# Search for the biaxial strain in the (001) plane that gives Zr4CN3 (Pm-3m) the wanted volume per atom

Using UPET 0.3.1 with PET-MAD-S 1.6, a series of runs for Zr4CN3 (Pm-3m) was made to locate the biaxial strain in the (001) plane that gives a volume per atom of 12.624 Å³ to within 0.050 Å³. Runs are restricted to -2.4, -1.2, 0, +1.2 and +2.4 %.

The first run, at +2.4 %, gives 12.873 Å³.

It is known that stretching a crystal usually gives it more volume. With the current value too high, +1.2 % is chosen next and yields 12.625 Å³. The result meets the target of 12.624 Å³ within the tolerance, which ends the search.